## Matching a wanted Young's modulus among crystals of space group Fm-3m

The task: find, among 9 crystals of space group Fm-3m, a crystal whose Young's modulus comes within 10.0 GPa of 83.3 GPa. The unnamed code computes one candidate after the other with r2SCAN.

Earlier work has calculated the formation energy for all candidates. The table lists them.

| candidate | formation energy (eV/atom) |
|---|---|
| HfZn3 | -0.08 |
| KLaHf2O6 | -3.45 |
| BaLaTi2O6 | -3.47 |
| CoPt7 | -0.09 |
| AcLa7 | 0.01 |
| Cs2WCl6 | -1.62 |
| Sc6In2CN | -1.08 |
| Ba2LiReO6 | -2.59 |
| Ca2AlRuO6 | -2.56 |

The search draws on a trend in earlier results for crystals of space group Fm-3m. Those with a higher formation energy mostly show a lower Young's modulus.

1. The first candidate is AcLa7, and its Young's modulus comes out at 29.9 GPa.
2. Too low. We turn to Sc6In2CN, whose formation energy is lower at -1.08 eV/atom, and obtain 210.8 GPa.
3. A straight line through the last two results puts the target at a formation energy of about -0.31 eV/atom. Of the remaining candidates, CoPt7 comes nearest with -0.09 eV/atom, and it gives 214.1 GPa.
4. Against expectation, CoPt7 takes the result further from the target. The formation energy clearly does not settle everything, and the search goes on. To bring the value down, we try HfZn3, with a formation energy of -0.08 eV/atom, which is higher. It returns 90.2 GPa.

That matches the target of 83.3 GPa, and the search ends after four runs.